We're looking among 10 crystals that contain zinc for one with a band gap of 0.57 eV, give or take 0.07 eV. Each candidate is calculated with PBEsol+D3 in GPAW 26.7.0, one after the other. Just so it's clear, the relaxation of the structures was done earlier, with r2SCAN. The table gives the mean atomic mass for each candidate, which we have already.

```
candidate	mean atomic mass (u)
Zn2CdHgS4 (P3m1)	72
ZnCd2Hg3Te3S3 (Cm)	114
RbZn2BBr2O3 (R32)	48
MgZnO2 (P3m1)	30
ZnInBiTe (R3m)	129
Zn6Se5S (Cm)	68
MgZnSe2 (R3m)	62
LiZnSb (P6_3mc)	65
ZnHgTeS (P3m1)	106
Mg3ZnSn2O8 (R-3m)	36
```

We can lean on what is known for crystals that contain zinc. There, those with a higher mean atomic mass have mostly shown a smaller band gap, and this guides the choice.

Let's begin with ZnInBiTe. Its band gap is 0.00 eV.

The value is below the target, so we move to ZnHgTeS, with its lower mean atomic mass of 106 u. It gives 0.00 eV.

Too low. We go to a lower mean atomic mass and take Zn6Se5S, whose mean atomic mass is 68 u. That gives 1.28 eV.

The result is above the target, so we pick a crystal with a higher mean atomic mass, namely Zn2CdHgS4 at 72 u, and get 0.58 eV.

Since the result is within the tolerance of the target value, this is the crystal we wanted.